**Matching a given transverse speed of sound among crystals of space group P-6m2**

The transverse speed of sound of 11 crystals of space group P-6m2 is calculated one candidate at a time, with SevenNet-l3i5 in SevenNet 0.13.0, until one comes within 0.04 km/s of 2.52 km/s. The table below lists each candidate together with its mean atomic mass, which is already known.

<table>
<tr><th>candidate</th><th>mean atomic mass (u)</th></tr>
<tr><td>MgCo4Ge</td><td>55.4</td></tr>
<tr><td>CrNi3</td><td>57.0</td></tr>
<tr><td>Na2MnZnO4</td><td>28.8</td></tr>
<tr><td>AlGaIn2Se6</td><td>80.0</td></tr>
<tr><td>TaNb2CN2</td><td>67.8</td></tr>
<tr><td>Sr2NiCuSb2</td><td>90.2</td></tr>
<tr><td>La2HSeSF</td><td>68.1</td></tr>
<tr><td>GdYTe2</td><td>125.3</td></tr>
<tr><td>MgZrInC</td><td>60.6</td></tr>
<tr><td>La2HS2F</td><td>60.3</td></tr>
<tr><td>MgTiInC</td><td>49.8</td></tr>
</table>

Earlier results for crystals of space group P-6m2 show that a higher mean atomic mass mostly goes with a lower transverse speed of sound. This tendency guided the choice of candidates.

The first calculation, for CrNi3, yields a transverse speed of sound of 2.91 km/s.

Since the result is too high, La2HSeSF is chosen next for its higher mean atomic mass of 68.1 u. Its calculated value is 2.56 km/s.

Its value lies within the tolerance, and it is thus the crystal sought.